Finding a crystal with a given ionisation energy among sheets that contain antimony

Using VASP with LAK, the ionisation energy was computed candidate by candidate to find which of 12 sheets that contain antimony comes to 6.94 eV within 0.09 eV. All crystal structures were relaxed beforehand with PBEsol. From earlier calculations, the band gap is already known for every candidate. These values are collected below.

```
candidate,band gap (eV)
Bi4Sb2Te4S5,0.997
Sb2Se3,1.202
In2Sb6Te5Se6S,0.743
BiSbI6,2.659
MnBiSbTe4,0.763
Sb2Te3,0.948
Bi4Sb2S9,1.307
HgSbSeS2,1.574
Bi4Sb2Te9,1.111
BiSbBr6,3.019
Sb2S3,1.630
BiSbCl6,3.355
```

Since, for sheets that contain antimony, a larger band gap has mostly been found together with a higher ionisation energy, this trend served as a guide for the choice.

The first candidate is Bi4Sb2S9, with a calculated ionisation energy of 6.18 eV.

Since the value falls short, a candidate with a larger band gap comes next. That is Sb2S3 (1.630 eV), which gives 5.47 eV.

Against the expectation from the band gap, Sb2S3 moves the result away from the target, showing that other factors matter as well. Since the value is below the target, the next choice is BiSbBr6, whose band gap is larger at 3.019 eV. The result is 6.91 eV.

This matches 6.94 eV within the tolerance, and the search ends with this crystal.